**Finding the biaxial strain in the (001) plane that gives HfCdCu2O4 (C2/m) a set band gap**

Using PBE in VASP 6.6.1, we searched for the biaxial strain in the (001) plane giving a band gap of 1.18 eV for HfCdCu2O4 (C2/m), to within 0.01 eV. Runs were possible only at 0, +1, +2 and +3 %.

A first run at 0 % gave 1.21 eV. With the first run at one end of the range and its value too high, the remaining settings all lay on one side. We ran +1 % next and obtained 1.18 eV. The value was within the tolerance, which ended the search.